Goal: find the strain along [100] under uniaxial stress at which ZrHfCo4Si4 (C2/m) has a density of 7.523 g/cm³, within 0.005 g/cm³. We use PBE calculations in CP2K. The data set covers 0, +1, +2 and +3 % and no other settings.

The first run, at +2 %, gives 7.561 g/cm³.

The current value is too high. The next setting is +3 %, because stretching a crystal usually lowers its density. The result is 7.524 g/cm³. This is close enough to 7.523 g/cm³. The search is complete.